Matching a wanted Young's modulus among crystals that contain carbon

Among 11 crystals that contain carbon, one is sought whose Young's modulus is 213.2 GPa, within 8.0 GPa. Each candidate is calculated in turn, using CHGNet 0.3.0 in the chgnet package. The following table collects known values. It lists the mean nearest-neighbour distance of each candidate, as found in earlier calculations.

```
candidate  structure  mean nearest-neighbour distance (Å)
TiC        rock salt                                2.167
Y2C             R-3m                                2.479
Hf4CN3         Pm-3m                                2.282
CdCO3           R-3c                                1.508
SrCoCO2       P4/mmm                                2.046
SrFeCO2       P4/mmm                                2.095
HfC        rock salt                                2.325
CoCO3           R-3c                                1.467
Hf2CN         P4/mmm                                2.288
BaCoCO2       P4/mmm                                2.138
K4HfCO6         Imm2                                1.966
```

Among crystals that contain carbon, the mean nearest-neighbour distance and the Young's modulus mostly rise together. So a larger mean nearest-neighbour distance points to a higher Young's modulus. This guides the next choice.

The first candidate is Hf4CN3. Its Young's modulus comes out as 181.2 GPa.

This falls short of the target. The next crystal, HfC, has a larger mean nearest-neighbour distance of 2.325 Å. Its result is 238.6 GPa.

Since this is too high, Hf2CN is chosen next. Its mean nearest-neighbour distance, 2.288 Å, is smaller. It gives 208.5 GPa.

So this crystal meets the target of 213.2 GPa. The search stops.